**Finding the pressure that gives KScZr2O6 (Pmm2) its desired volume per atom**

Calculations with PBEsol, performed in VASP, are used to locate the pressure at which KScZr2O6 (Pmm2) has a volume per atom of 14.13 Å³, within 0.07 Å³. Calculations are available only at the following settings: 0, 3, 6 and 12 GPa.

An initial run is made at 12 GPa, and it gives 12.79 Å³.

It is well established that pressure lowers the volume per atom. As the current result was too low, the setting 6 GPa was the sensible next choice, and it returned 13.35 Å³.

The two latest results, joined by a straight line, suggest about −2.4 GPa. At 0 GPa, the closest available value, the calculation gives 14.16 Å³.

This meets the target within the tolerance, and three runs were needed in all.